The aim is to find the pressure at which Lu2Ge2O5 (P-3m1) has a lattice parameter a of 3.346 Å, to within 0.004 Å. Calculations were carried out with PBE in the unnamed plane-wave code. Calculations are available only at 0, 3, 6, 9 and 12 GPa.

At 0 GPa, the initial calculation yields 3.419 Å. The result up to this point is too high. Given that pressure usually shortens the lattice parameters, the setting 6 GPa is taken next, and it gives 3.376 Å. A straight line through the last two runs reaches the target at about 10.2 GPa. The nearest available setting, 9 GPa, gives 3.359 Å. Fitting a straight line to the two most recent points suggests about 11.3 GPa. The closest setting that can be used is 12 GPa, where the result is 3.344 Å. As this lies within the tolerance around the target value, 3.346 Å, the search stops here after four runs.